Finding the pressure that gives Re (hcp) a wanted minimum optical phonon frequency

Using PBEsol in Quantum ESPRESSO, we look for the pressure at which the minimum optical phonon frequency of Re (hcp) comes to 103.7 cm⁻¹, with a tolerance of 1.0 cm⁻¹. Only the settings 0, 2, 4, 6 and 8 GPa are open to us for calculations.

We begin with a run at 0 GPa, which gives 90.6 cm⁻¹. I start at one end of the range, and the result falls short. This leaves settings on one side only. With 4 GPa, the value becomes 99.8 cm⁻¹.

From a linear estimate based on the last two runs, we expect the target near 5.7 GPa. We run at 6 GPa, the closest available setting, and obtain 105.8 cm⁻¹. The search ends here without a setting that works. Between 4 GPa and 6 GPa the result crosses 103.7 cm⁻¹, but both values fall outside the tolerance. Of the two, 6 GPa comes closest with 105.8 cm⁻¹. A straight line between them hits the target at roughly 5.3 GPa.